**LuYSi2O7 (C2): reaching a target minimum direct gap by varying the strain along [010] under uniaxial stress**

The question here is at which strain along [010] under uniaxial stress the minimum direct gap of LuYSi2O7 (C2) reaches 6.680 eV, within 0.006 eV. Calculations with HSE06@PBE in GPAW 26.7.0 answer it. For the crystal structures, a relaxation with another method, PBEsol, was done first. Since the calculations can only be done at 0, +0.75, +1.5 and +2.25 %, the question really comes down to which of these settings gets closest.

A first run at +1.5 % gives 6.723 eV.

The value is too high, but a single run cannot show which way the setting should change. A second run at 0 % gives 6.796 eV.

If the value changed linearly, the target would be reached near +2.38 %. So the next run is at +2.25 %, the nearest setting available, giving 6.680 eV.

This result is within the tolerance, which ends the search.